We look for the biaxial strain in the (001) plane at which the strain normal to the plane of FeNi3 (I4/mmm) reaches -2.75 %, within 0.30 %, and answer this with PBEsol calculations in VASP. We restrict the search to -2.4, -1.2, +1.2 and +2.4 %, since the setup allows runs at these settings only.

At -2.4 %, the first calculation yields 2.75 %. The current value is too high, and a crystal that is stretched in a plane usually gets thinner across it. The next run therefore uses +1.2 % and returns -1.41 %. The last two runs define a straight line that meets the target at roughly +2.4 %. We take +2.4 %, the nearest available setting, and obtain -2.86 %. The result matches -2.75 % within the tolerance, and the search stops after three runs.